At which biaxial strain in the (0001) plane does Al2PN (R3m) attain a volume per atom of 14.542 Å³ (tolerance 0.030 Å³)? This is addressed with PET-MAD-S 1.6 calculations performed in UPET. Calculations are available only at the following settings: -1.5, -0.75, 0, +0.75 and +1.5 %.

An initial run at 0 % gives 14.886 Å³. It is known that stretching a crystal usually gives it more volume. As the value so far is too high, the search moves to −0.75 %, which gives 14.719 Å³. Taking the last two results as linear gives about −1.54 % for the target. The nearest available setting is −1.5 %, with 14.554 Å³. This meets the target of 14.542 Å³ within tolerance, and the search stops.